I want to find the strain along [010] under uniaxial stress at which Co5RuW2 (Amm2) has a volume per atom of 11.641 Å³, within 0.020 Å³. For this, I run r2SCAN calculations in VASP 6.6.1. I can run the calculations only at the following settings: -3, -1.5, 0, +1.5 and +3 %.

I start at 0 %. The result is 11.776 Å³. The last run left the value too high. Given that stretching a crystal usually gives it more volume, the next setting should be -3 %. With it I get 11.608 Å³. The results at -3 % and 0 % bracket the target. Next I take -1.5 %, between the two, with a result of 11.693 Å³. No available setting meets the tolerance. The target of 11.641 Å³ lies between the results for -3 % and -1.5 %, which are neighbouring settings, but neither result is close enough. The closer of the two is -3 %, at 11.608 Å³. A straight line between the two results reaches 11.641 Å³ at about -2.4 %.

The table below lists all runs described above, in the order in which I made them.

| strain (%) | volume per atom (Å³) |
|---|---|
| 0 | 11.776 |
| -3 | 11.608 |
| -1.5 | 11.693 |